Calculations with PET-OMat-S in UPET 0.3.1 were used to establish the biaxial strain in the (0001) plane at which Al5Ga5As2C6 (P3m1) attained a volume per atom of 14.496 Å³, with a tolerance of 0.020 Å³. The grid of settings comprised -0.5, 0, +0.5 and +1 % only.

A first calculation was made at 0 % and gave 14.275 Å³. The result was too low. It is known that stretching a crystal usually gives it more volume. The search therefore moved to +0.5 %, and this run gave 14.387 Å³. According to a linear estimate based on the last two runs, the target lay at about +0.99 %. The next run was therefore made at +1 %, giving 14.492 Å³. With this result inside the tolerance, the search ended.